## Target minimum direct gap: a search among sheets that contain chlorine

We are looking among 12 sheets that contain chlorine for one with a minimum direct gap of 3.162 eV, give or take 0.200 eV. Candidates are calculated one by one with LDA in CP2K 2026.2.

For each candidate, the mean nearest-neighbour distance from earlier calculations is listed below.

```
candidate          form  mean nearest-neighbour distance (Å)
CdBiClO2       2 layers                                2.224
AlCl3      single layer                                2.301
ScTeCl     single layer                                2.680
MgCl2          3 layers                                2.500
Mg2ZnCl6   single layer                                2.446
AsTeCl     single layer                                2.699
SbTeCl     single layer                                2.874
CuSbPCl    single layer                                2.471
BiSbCl6    single layer                                2.660
Bi2PICl2   single layer                                2.721
InCl3      single layer                                2.511
BiClO      single layer                                2.547
```

The choice is guided by earlier results for sheets that contain chlorine, where a larger mean nearest-neighbour distance usually came with a smaller minimum direct gap. The first candidate is AsTeCl, and its minimum direct gap comes out at 2.144 eV. The result is below target, so a smaller mean nearest-neighbour distance is called for. BiClO has 2.547 Å and comes out at 3.265 eV. So this is the one, and the search ends here.